### Finding the strain along [001] under uniaxial stress that gives WO3 (P4/nmm) a target density

For WO3 (P4/nmm) we ask which strain along [001] under uniaxial stress gives a density of 6.80 g/cm³ within 0.01 g/cm³. The answer comes from a series of PBEsol calculations carried out in VASP. Our choice is restricted to 0, +0.75, +1.5 and +2.25 %, because these are the only settings at which a run can be done.

Our first calculation is at 0 %. It gives 6.91 g/cm³. The value so far is too high. Since stretching a crystal usually lowers its density, the next run uses +0.75 %, which gives 6.87 g/cm³.

From the last two runs, a straight line suggests +2.06 %. We take the nearest available setting, +2.25 %, and obtain 6.81 g/cm³. With this, we are within the tolerance of the target, and no further runs are needed.